This section determines the pressure for which AlP (zinc blende) attains a lattice parameter a of 5.386 Å, to within 0.005 Å, using PBE+D3(BJ) calculations in CP2K 2026.2. Only the settings 0, 1.5, 3 and 6 GPa are available for the runs.

At 0 GPa, the first run gives a value of 5.447 Å. So far the value is too high. Since pressure usually shortens the lattice parameters, the next setting should lie on the side that corrects this, and 3 GPa was chosen. It gave 5.389 Å. This is close enough to the target to end the search, which took two runs in total.